## Maximum atomic spin moment of ZnFeCoSi (F-43m) as a function of pressure

For ZnFeCoSi (F-43m), the pressure is to be found at which the maximum atomic spin moment equals 2.65 μB to within 0.01 μB. The question is answered by calculations with SCAN, using VASP. No settings other than 0, 3, 6 and 9 GPa were considered in the calculations.

First, a run at 0 GPa is performed, giving 2.75 μB. The extreme setting used first gave too high a value. Consequently, only the settings on one side were left to be tried, and the run with 6 GPa followed, yielding 2.68 μB. By a linear estimate from the last two runs, the target lies at about 8.6 GPa. The run is made at the nearest available setting, 9 GPa, and gives 2.65 μB. The deviation from the target is within the tolerance. The search was therefore closed.